## Choice of pressure for a target Fermi velocity of SnGeSiC (Pmm2)

Runs with rSCAN in VASP determine at which pressure the Fermi velocity of SnGeSiC (Pmm2) comes to 9.260 ×10⁵ m/s, within 0.040 ×10⁵ m/s. The calculations use structures relaxed with PBEsol. The available settings are limited to 0, 5, 10 and 15 GPa.

Starting at 0 GPa, the result is 8.599 ×10⁵ m/s. With the value of the first run too low at the extreme setting, the search can proceed in one direction only. It continues with 5 GPa, giving 8.995 ×10⁵ m/s. A linear estimate from the last two runs gives about 8.3 GPa. The closest setting available is 10 GPa, which yields 9.237 ×10⁵ m/s. The result meets the target of 9.260 ×10⁵ m/s within tolerance, so the search stops here, after three runs.